Using GPAW with r2SCAN, we calculate the minimum direct gap of 12 crystals that contain arsenic, one at a time, until one reaches 2.030 eV within 0.060 eV.

Earlier calculations provide the following formation energies for the candidates.

| candidate | formation energy (eV/atom) |
|---|---|
| GaAl3As4 (P-43m) | -0.5886 |
| Al4GaSb4As (Cm) | -0.3260 |
| Ga3As2P (I-4m2) | -0.4671 |
| Al4AsP3 (Cm) | -0.7209 |
| B6AsP5 (Cm) | -0.4084 |
| AlGaIn4As6 (Cm) | -0.4299 |
| AlInAs2 (Pmn2_1) | -0.5064 |
| Al4GaAs5 (Cm) | -0.5979 |
| Al4Bi2SbAs (P-42m) | -0.1969 |
| Ca2ZnAs2 (I4/mmm) | -1.0000 |
| AlGa3SbAs3 (Cm) | -0.4160 |
| Ag3AsO3 (R3c) | -0.6176 |

Earlier results for crystals that contain arsenic show that those with a higher formation energy mostly have a smaller minimum direct gap, which guides our choice among them. Our first calculation, for GaAl3As4, yields 1.693 eV. Since the value falls short, we try Al4AsP3, whose formation energy is lower at -0.7209 eV/atom. It gives 2.068 eV. That matches the target of 2.030 eV, so this is the crystal sought.